Which of 14 crystals that contain selenium has an electronic permittivity of 13.14, within 0.40? We calculate the electronic permittivity with r2SCAN+D3(BJ)-ATM in the unnamed plane-wave code, one candidate at a time. Earlier calculations give the band gap for every candidate, as shown in the following table.

```
candidate,band gap (eV)
NbCu3Se2S2 (Cmm2),1.615
ZnSe (zinc blende),1.920
MgZn3Se4 (P3m1),2.112
Rb2Se (antifluorite),2.237
NaLuSeS (I4_1md),2.267
SiSeS (P3m1),1.009
WTeSe (P6_3mc),0.984
NbCu3Se4 (P-43m),1.526
MoTeSe (R3m),0.862
WMoSeS3 (P3m1),1.038
CaSe (rock salt),2.479
AlCuSe2 (P6_3/mmc),1.270
Cs2SeBr6 (Fm-3m),2.035
AlGaSe5 (I-4),1.956
```

The choice of candidate is guided by earlier results for crystals that contain selenium, in which a larger band gap mostly came with a lower electronic permittivity.

The search starts with SiSeS, which gives 7.15. The value falls short of the target, so we go to a smaller band gap. For MoTeSe (band gap 0.862 eV), the result is 14.46. The linear estimate from the last two results is a band gap of about 0.889 eV. The closest remaining candidate is WTeSe, with 0.984 eV, and it yields 13.15. This result meets the tolerance, so this crystal is the one we wanted.